The uniaxial stress of CoIrRuW (Pmmm) depends on the strain along [100] under uniaxial stress. Using optB88-vdW in CP2K, we search for the setting that brings it to -2.4 GPa, within 0.5 GPa. Runs are available at -1.5, -0.75, +0.75 and +1.5 % and at no other settings.

Starting at +1.5 %, the value comes out as 5.0 GPa.

It is known that more stretching needs more tensile stress. With the present value too high, the search therefore continues with +0.75 %, and the result is 2.5 GPa.

According to a straight line through the last two points, the target lies at roughly -0.72 %. At -0.75 %, the nearest available setting, the value is -2.5 GPa.

With this value the target of -2.4 GPa is met within the tolerance, and the search is finished.